**A target maximum gap near the Fermi level: choosing among ruthenium-doped crystals**

Which of 13 ruthenium-doped crystals has a maximum gap near the Fermi level of 1.6 eV, within 0.1 eV? We calculate the maximum gap near the Fermi level for one candidate at a time, with r2SCAN in the unnamed plane-wave code. Each candidate's distance to the site's neighbours is known from earlier calculations and is shown below.

```
candidate,crystal structure,defect,mean distance to neighbours (Å)
InAs,zinc blende,"Ru-doped, cell of 32 atoms",2.380
ZnTe,zinc blende,"Ru-doped, cell of 32 atoms",2.617
SnS2,Fd-3m,"Ru-doped, cell of 24 atoms",2.402
CdTe,zinc blende,"Ru-doped, cell of 32 atoms",2.631
InN,wurtzite,"Ru-doped, cell of 48 atoms",1.967
Ta3N5,Cmcm,"Ru-doped, cell of 48 atoms",2.064
PbSe,rock salt,"Ru-doped, cell of 54 atoms",2.631
LaNbO4,I4_1/a,"Ru-doped, cell of 48 atoms",1.832
V2O5,Pmmn,"Ru-doped, cell of 28 atoms",1.885
GeTe,R3m,"Ru-doped, cell of 32 atoms",2.769
LiLa2FeO6,R-3,"Ru-doped, cell of 40 atoms",1.937
LiTaO3,R3c,"Ru-doped, cell of 40 atoms",2.128
ZrO2,P4_2/nmc,"Ru-doped, cell of 48 atoms",1.965
```

We can use a trend from earlier results: in ruthenium-doped crystals, a larger distance to the site's neighbours usually comes with a smaller maximum gap near the Fermi level.

First comes Ru-doped GeTe: 0.3 eV.

That is too low, so the next crystal should have a smaller distance to the site's neighbours: Ru-doped V2O5, with 1.885 Å. It gives 0.9 eV.

This lies below the target. A crystal with a smaller distance to the site's neighbours comes next, namely Ru-doped LaNbO4 (1.832 Å), and the result is 1.5 eV.

This crystal meets the target within the tolerance, and the search ends after three runs.